The question was what biaxial strain in the (110) plane brings the density of W3MoO12 (I4mm) to 6.38 g/cm³, give or take 0.02 g/cm³. I searched for the answer with PET-MAD-S 1.6 in UPET. Runs are possible only at -2, -1, 0, +1 and +2 %.

I started at 0 % and got 6.23 g/cm³.
The last result was too low, and since stretching a crystal usually lowers its density, -2 % was the sensible next setting. That run gave 6.39 g/cm³.
That falls within the tolerance, so I did not need further runs. It took two runs in all.
Exactly 6.38 g/cm³ should be reached near -1.88 %, interpolating between the results.